The target is a density of 9.75 g/cm³, within 0.20 g/cm³, among 13 crystals of two elements. Each candidate is calculated in turn with LDA, using VASP.

The table lists the candidates with their known mean atomic masses.

```
candidate    structure  mean atomic mass (u)
Fe3Ge            Fm-3m                  60.0
Li3Au            Fm-3m                  54.4
PtSe2         fluorite                 117.7
GaTl         rock salt                 137.1
Tc3Sn            Fm-3m                 102.4
PbS          CsCl type                 119.6
CuO             P4/mmm                  39.8
CdTe             I-4m2                 120.0
GaAs       zinc blende                  72.3
GaSb3       Cu3Au type                 108.8
NiHg4            Im-3m                 172.2
ZnAg         CsCl type                  86.6
Li3Pb            Fm-3m                  57.0
```

Earlier results for crystals of two elements show that those with a higher mean atomic mass mostly have a higher density. This guides the choice among the candidates.

For PbS, the first candidate, the calculation gives 8.96 g/cm³. The value is below the target. A candidate with a higher mean atomic mass, GaTl at 137.1 u, gives 9.62 g/cm³. The search ends here, since this crystal meets the target of 9.75 g/cm³.